A target band gap among crystals that contain tantalum

The aim is to find, among 10 crystals that contain tantalum, one with a band gap of 0.6 eV, to within 0.1 eV. The band gap is calculated with SCAN in GPAW, one candidate at a time. Structures come from an earlier relaxation with r2SCAN. Known values of mean atomic mass for all candidates are as follows.

| candidate | structure | mean atomic mass (u) |
|---|---|---|
| Ta3VSe10 | Amm2 | 98.8 |
| Ti3TaSi4 | Pmmm | 54.6 |
| Ta3Nb3W2 | Pmmm | 148.7 |
| TaNbAl2O8 | Cm | 38.0 |
| Ta3SiGe4 | P-43m | 107.7 |
| La2LuTaO7 | Cmmm | 67.8 |
| HfTaN | Pm | 124.5 |
| Ta3VO10 | Amm2 | 53.8 |
| Ta3VS10 | Amm2 | 65.3 |
| Ta3SiC4 | P-43m | 77.4 |

The choice is guided by earlier results for crystals that contain tantalum: where the mean atomic mass is higher, the band gap is mostly smaller.

1. Starting with Ta3Nb3W2, the calculated band gap is 0.0 eV.
2. The result falls short, so a lower mean atomic mass is tried: HfTaN, at 124.5 u, gives 0.0 eV.
3. Too low, so the search moves to a lower mean atomic mass and takes Ta3SiGe4, with 107.7 u. The result is 0.0 eV.
4. The last result is too low, so a crystal with a lower mean atomic mass comes next: Ta3SiC4, at 77.4 u. It gives 0.0 eV.
5. Below target. Next is Ta3VS10, whose mean atomic mass is lower, at 65.3 u. It returns 0.6 eV.

The search ends with this crystal, which meets the target after five runs.